## Searching phosphorus-doped crystals for a chosen maximum gap near the Fermi level

Our target is a maximum gap near the Fermi level of 5.33 eV, with a tolerance of 0.04 eV, somewhere among 9 phosphorus-doped crystals. We calculate the candidates one by one with GFN1-xTB in tblite. Earlier calculations give the change in volume per atom of each candidate, listed in the table below.

| candidate | crystal structure | defect | change in volume (%) |
|---|---|---|---|
| MoSeS | P6_3mc | P-doped, +1.5% biaxial strain in the (0001) plane, cell of 24 atoms | −1.190 |
| WS2 | P6_3/mmc | P-doped, cell of 24 atoms | −1.500 |
| Si5PbC6 | Cm | P-doped, cell of 24 atoms | −1.190 |
| SiC | Cmc2_1 | P-doped, +2% biaxial strain in the (11-20) plane, cell of 32 atoms | 1.758 |
| C | P6_3/mmc | P-doped, cell of 48 atoms | 3.602 |
| WMoSe3S | P3m1 | P-doped, −2% biaxial strain in the (0001) plane, cell of 24 atoms | −1.887 |
| SiC3 | R3m | P-doped, −0.75% biaxial strain in the (0001) plane, cell of 28 atoms | 2.510 |
| Si4Ge5Sn | Imm2 | P-doped, cell of 30 atoms | −1.675 |
| MoSe2 | R3m | P-doped, −0.75% biaxial strain in the (0001) plane, cell of 36 atoms | −1.611 |

Earlier results for phosphorus-doped crystals show that those with a larger change in volume per atom mostly have a larger maximum gap near the Fermi level. This guides which candidate to try next. First up is P-doped Si4Ge5Sn, with a result of 0.27 eV. Too low, so we choose a larger change in volume per atom. The next candidate is P-doped C (3.602 %), which gives 5.34 eV. That settles it after two runs: this crystal is the one we were looking for.